We determine the share of Hf replaced by Zr for which the lattice parameter a of HfN (rock salt) comes to 4.5357 Å, within 0.0030 Å, by a sequence of calculations with PET-OMAD-S in UPET. At settings other than 0, 25, 50, 75 and 100 %, no runs could be done.

At 25 %, the first calculation yields 4.5099 Å. Being too low, the result calls for a change of setting whose direction is not yet known. The run at 0 % gives 4.4970 Å. By a linear estimate based on the last two runs, the target lies at about 75 %. The next run is therefore at 75 %, with the result 4.5362 Å. Since this value satisfies the tolerance, the search terminates after three runs.